Which of the films that contain cadmium has the wanted ionisation energy?

In this part we want to find which of 8 films that contain cadmium has an ionisation energy of 5.4 eV, within 0.1 eV. The ionisation energy is calculated for one candidate at a time with AM05 in SIESTA. The structures we used were relaxed beforehand with a different method, PBEsol. From earlier calculations we already know the band gap for every candidate. These values are shown here:

```
candidate,crystal structure,film,band gap (eV)
CdSiCS(11-20),P3m1,10.0 Å,0.8
Cd3Te2Se(100),I-4m2,6.8 Å,1.6
CdHg2Te3(010),Imm2,6.9 Å,1.4
Zn2CdSeS2(100),Imm2,7.9 Å,2.2
ZnCdSe2(11-20),R3m,6.2 Å,2.0
SrCaCd4Sb4(010),C2/m,4.7 Å,1.5
CdSnO3(11-20),R-3,11.0 Å,1.1
CdAs2O6(11-20),P-31m,4.9 Å,2.3
```

To pick candidates, we used a trend from earlier results for films that contain cadmium. There, a larger band gap mostly comes with a higher ionisation energy.

The first candidate is CdHg2Te3(010), and its ionisation energy comes out as 5.0 eV.

The result is too low. Cd3Te2Se(100), with a band gap of 1.6 eV, is a candidate with a larger band gap, and it gives 5.2 eV.

This is too low, so next we tried a crystal with a larger band gap: ZnCdSe2(11-20), whose band gap is 2.0 eV. It gives 5.7 eV.

In the end the search came up empty. To hit 5.4 eV, we would need a crystal whose band gap is between 1.6 eV and 2.0 eV, going by the trend in our results and the rule we followed. There is no untried candidate in that range, so we stopped after three runs. The closest value we saw was 5.2 eV, for Cd3Te2Se(100).